**Search over the biaxial strain in the (001) plane for a desired density of NbC (rock salt)**

The target is a density of 7.95 g/cm³ for NbC (rock salt), to within 0.02 g/cm³. Runs with PBEsol in GPAW at different values of the biaxial strain in the (001) plane are used to locate it. Only the settings -2.4, -1.6, -0.8 and 0 % were available for the runs.

At -2.4 %, the starting point, the result is 8.27 g/cm³. With the value too high, the choice of the next setting follows from the fact that stretching a crystal usually lowers its density. Accordingly, -1.6 % is tried next, and it yields 8.16 g/cm³.

A straight line through the last two runs reaches the target at about -0.07 %. The nearest available setting is 0 %, which gives 7.95 g/cm³. Since this matches the target of 7.95 g/cm³ within the tolerance, no further runs are needed.